Which of 11 crystals of space group R3 has a longitudinal speed of sound of 14.323 km/s, within 0.090 km/s? The longitudinal speed of sound is calculated with GFN1-xTB in tblite 0.8.0 for one candidate at a time. From earlier calculations, the volumes per atom of the candidates are as follows.

| candidate | volume per atom (Å³) |
|---|---|
| Co3PdSi4 | 12.28 |
| AlGa5As6 | 23.62 |
| AlGa7As6N2 | 18.83 |
| Al8AsP7 | 19.79 |
| Ga5InAs6 | 24.15 |
| YAl2Ga5O12 | 10.46 |
| Co6PdPtSi8 | 12.42 |
| In7As6P | 27.87 |
| Ga3InO6 | 11.06 |
| B6PN5 | 6.88 |
| Co3RhSi4 | 12.20 |

Earlier results for crystals of space group R3 show that those with a larger volume per atom mostly have a lower longitudinal speed of sound. This relation guides the choice among the candidates.

For Ga3InO6, the first candidate, the calculated longitudinal speed of sound is 4.894 km/s. Since the value is too low, B6PN5 is chosen next for its smaller volume per atom of 6.88 Å³. It yields 14.296 km/s. It is thus the crystal that was looked for.